## Searching films with (11-20) faces for a chosen ionisation energy

Among 9 films with (11-20) faces, which one has an ionisation energy of 5.77 eV (within 0.02 eV)? We compute candidates singly with HSEsol in VASP 6.6.1. The calculations start from structures already relaxed with PBE.

Earlier calculations supply the band gap for all candidates. We list them in the table below.

```
candidate          crystal structure                   film  band gap (eV)
ZnSnAs2(11-20)                  P3m1                  6.3 Å            0.5
LaYCu2O4(11-20)                    –  8 Å, Y at the surface            3.8
GaAlAs2(11-20)                   R3m                 10.2 Å            1.4
SnPbTeS(11-20)                   R3m                  8.8 Å            1.4
GaIn2SbAs2(11-20)               P3m1                  8.8 Å            1.3
In2SbAs(11-20)                  P3m1                  9.1 Å            1.4
AlInSbP(11-20)                  P3m1                  8.6 Å            1.8
Ge2SnTeSe2(11-20)               P3m1                  6.2 Å            1.0
AlIn2AsP2(11-20)                P3m1                  8.3 Å            2.0
```

We let earlier results guide the choice: for films with (11-20) faces, the ionisation energy is mostly higher where the band gap is larger.

1. A first calculation for AlInSbP(11-20) yields 5.58 eV.
2. The value lies below the target, so the next candidate has a larger band gap: AlIn2AsP2(11-20) at 2.0 eV, giving 5.78 eV.

This meets the target 5.77 eV, so this crystal is the one we look for. The search ends after two runs.